At which thickness of a film with (11-20) faces does the mean nearest-neighbour distance of NbN (WC type) reach 2.1587 Å, within 0.0030 Å? We answer this with PET-OMat-S calculations in UPET. Only the settings 5.9, 7.4, 8.9 and 10.4 Å are available, so the search is limited to these values.

The search opens with a run at 10.4 Å, which gives 2.1741 Å. The value from the first run, made at the extreme setting, is too high. With only one direction left, we take 7.4 Å next. The result is 2.1495 Å.

With 7.4 Å and 10.4 Å on either side of the target, we try 8.9 Å in between and get 2.1577 Å. This meets the target of 2.1587 Å within the tolerance. The search is complete.